Among 11 crystals of space group F-43m, a crystal is sought whose electronic permittivity is 6.73, within 0.20. Each candidate is calculated in turn with PBEsol, using VASP.

Values of minimum direct gap from prior calculations are available for all candidates:

| candidate | minimum direct gap (eV) |
|---|---|
| MgZnAl4Se8 | 1.67 |
| SiGeO4 | 4.28 |
| Mg4ZrSnO8 | 2.58 |
| LiTlGeF6 | 4.67 |
| SiCO4 | 5.86 |
| BaSrTiSnO6 | 3.13 |
| BaCaMgTeO6 | 2.40 |
| HfSi4GeN8 | 3.19 |
| MgZnAl4S8 | 2.44 |
| Si4GePbN8 | 1.95 |
| MgZnAl4O8 | 4.42 |

Among crystals of space group F-43m, a larger minimum direct gap has in earlier results mostly gone with a lower electronic permittivity. The search makes use of this.

The calculation for HfSi4GeN8, the first candidate, gives an electronic permittivity of 6.42.

Since the result is too low, BaSrTiSnO6 is chosen next for its smaller minimum direct gap of 3.13 eV. The result is 5.13.

The result for BaSrTiSnO6 does not follow the rule of thumb and lies further from the target. Factors other than the minimum direct gap must matter, so the search is continued. As the value is below the target, Si4GePbN8 is tried next, having a smaller minimum direct gap (1.95 eV). It yields 6.74.

This crystal fulfils the requirement. No further candidates are examined.